Using VASP with LDA, we calculate the electron affinity of 12 films that contain tellurium one by one until one comes to 3.61 eV, within 0.03 eV. Structures used here come from earlier relaxations with PBE.

Below is the band gap of each candidate, as obtained in earlier calculations.

```
candidate,crystal structure,film,band gap (eV)
GeTe(11-20),R3m,16.9 Å,0.63
SnPbTeS(11-20),R3m,11.0 Å,0.48
Ge2SnTe3(010),Cm,8.6 Å,0.63
Ge2BiSbTe5(010),Cm,12.3 Å,0.55
Na4MgTe2Cl2(100),I4/mmm,11.8 Å,1.23
MgTe(110),zinc blende,6.9 Å,2.26
BeCdTeSe(11-20),P3m1,12.5 Å,1.39
HgCdTe2(11-20),R3m,9.4 Å,0.81
Ge5Te4S(010),Cm,8.3 Å,0.77
KInTe2(101),I4/mcm,11.3 Å,1.19
Ga2Ag2TeS3(110),–,"8 Å, Te at the surface",1.56
Ge4SnTe4S(010),Cm,8.4 Å,0.76
```

Candidates are chosen using a trend seen in earlier results for films that contain tellurium. Those with a larger band gap mostly show a smaller electron affinity.

We begin with HgCdTe2(11-20), which gives 4.53 eV. To bring the value down, the next candidate has a larger band gap. This is MgTe(110) at 2.26 eV, giving 3.62 eV. That meets the target of 3.61 eV within the tolerance. The search ends here, after two runs.